### Finding the biaxial strain in the (001) plane that gives WO3 (P4/nmm) a target mean nearest-neighbour distance

At which biaxial strain in the (001) plane does the mean nearest-neighbour distance of WO3 (P4/nmm) reach 1.855 Å, within 0.002 Å? We answer this with LDA calculations in VASP. We can only run the calculation at the following settings: -1.6, -0.8, 0, +0.8 and +1.6 %.

The starting run at +0.8 % comes out at 1.844 Å.
The value so far is too low. Since stretching a crystal usually moves its atoms apart, the next run uses +1.6 %, which gives 1.855 Å.
This is close enough to 1.855 Å, so the search is complete after two runs.